This page records a search among 13 crystals of space group P4/mmm for a density of 7.2 g/cm³ (tolerance 0.4 g/cm³). Each candidate was calculated individually with PET-MAD-S 1.6 as implemented in UPET. For every candidate, the mean atomic mass is known beforehand and given below.

```
candidate   mean atomic mass (u)
Ba2NaTlI6                  126.3
In2SbN                      91.4
InPt5P                     160.2
LaCd2Ru2B                   96.1
NaInO                       51.3
RbBr2F                      66.1
PtGe3TeSe3                  97.2
MgHgS2                      72.3
AlPd6Bi                    109.3
TaW2Mo3                    139.4
YScCu2                      65.2
Al2CuIr                     77.4
Rb5ICl4                     69.6
```

The selection is guided by earlier results for crystals of space group P4/mmm: in these, a higher mean atomic mass mostly goes with a higher density.

The value obtained for NaInO, the starting candidate, is 5.2 g/cm³. To raise the result, a candidate with a higher mean atomic mass is needed. RbBr2F, at 66.1 u, gives 3.7 g/cm³. With RbBr2F, the result departed from the target despite the rule of thumb. Other factors besides the mean atomic mass evidently play a part, and the search goes on. The next candidate is In2SbN, selected for its higher mean atomic mass of 91.4 u, since the previous value was too low. Its result is 7.1 g/cm³. This is the crystal that was looked for, and the search concludes after three runs.